**Finding a crystal with a given Fermi velocity among crystals that contain vanadium**

Among 10 crystals that contain vanadium, we look for one with a Fermi velocity of 2.356 ×10⁵ m/s ± 0.060 ×10⁵ m/s. Candidates are calculated one by one with LDA in ABINIT. The table lists the volume per atom of each candidate, taken from earlier calculations.

```json
[
  {"candidate": "VRuSi (half-Heusler)", "volume per atom (Å³)": 14.8},
  {"candidate": "VMoC2 (P-3m1)", "volume per atom (Å³)": 9.5},
  {"candidate": "VCdFe2 (Heusler)", "volume per atom (Å³)": 12.3},
  {"candidate": "VInFe2 (Heusler)", "volume per atom (Å³)": 12.4},
  {"candidate": "VGaFe2 (Heusler)", "volume per atom (Å³)": 10.9},
  {"candidate": "NbVN2 (P-6m2)", "volume per atom (Å³)": 9.4},
  {"candidate": "VH (rock salt)", "volume per atom (Å³)": 7.2},
  {"candidate": "VC (WC type)", "volume per atom (Å³)": 8.8},
  {"candidate": "VWSi (half-Heusler)", "volume per atom (Å³)": 16.2},
  {"candidate": "VWN2 (P-6m2)", "volume per atom (Å³)": 9.1}
]
```

In earlier results on crystals that contain vanadium, the Fermi velocity was mostly lower for those with a larger volume per atom. This trend guides the choice.

VCdFe2 is calculated first and gives 1.821 ×10⁵ m/s. Since the value falls short of the target, we pick VGaFe2, with a smaller volume per atom of 10.9 Å³. Its result is 2.379 ×10⁵ m/s. This is the crystal the search was looking for. It took two runs.